To find which of 17 crystals of space group Amm2 has a mean nearest-neighbour distance of 2.8845 Å within 0.0300 Å, I calculated the mean nearest-neighbour distance for one candidate at a time with PET-MAD-S 1.6 in UPET. The mean atomic mass is already known for every candidate, as listed below.

```
candidate    mean atomic mass (u)
V2Si3Ge                        43
Sr2TaBiO6                      66
GePb4C3                       117
Sc2Ga3InN6                     41
GaCuTeS                        73
ZrTi3O8                        30
In4Sb3As                      112
MgCd2HgS4                      72
Si5C3                          22
Hf3Nb5C8                       69
Al2Ga2SbAs3                    67
AlGa3Sb2P2                     68
TiAlRu                         59
Ta3VSe10                       99
ScNbGe2O6                      38
La3GaIn2Pt3                   145
ZnCd5BiAsP2                    97
```

A rule of thumb from earlier work on crystals of space group Amm2: where the mean atomic mass is higher, the mean nearest-neighbour distance is mostly larger. This guides the choice here. For V2Si3Ge, the first one tried, the mean nearest-neighbour distance is 2.5572 Å. We are below the target, so I chose GaCuTeS, which has a higher mean atomic mass (73 u). The calculation gives 2.3753 Å. With GaCuTeS the value went the wrong way, which shows that the mean atomic mass is not the only factor. To bring the value up, the next candidate needs a higher mean atomic mass. That is La3GaIn2Pt3, with 145 u, which gives 2.8760 Å. So this crystal is the one, found after three runs.